Target transverse strain of MgZn5O6 (P3m1) and the corresponding strain along [1-100] under uniaxial stress

Calculations with PBEsol in VASP 6.6.1 were used to find the strain along [1-100] under uniaxial stress at which MgZn5O6 (P3m1) attains a transverse strain of −0.6 %, within 0.1 %. The settings available for the runs are limited to -3, -1.5, +1.5 and +3 %.

The search was begun at −1.5 %, where 0.5 % was obtained. Because a crystal that is stretched in one direction usually shrinks across it, a value that is too high indicates on which side the next setting should lie. Accordingly, +3 % was tried, with a result of −1.1 %. A linear estimate from the last two runs places the target near +1.6 %. The run was made at +1.5 %, the closest setting available, and gave −0.6 %. This result is within the tolerance, so the search was concluded.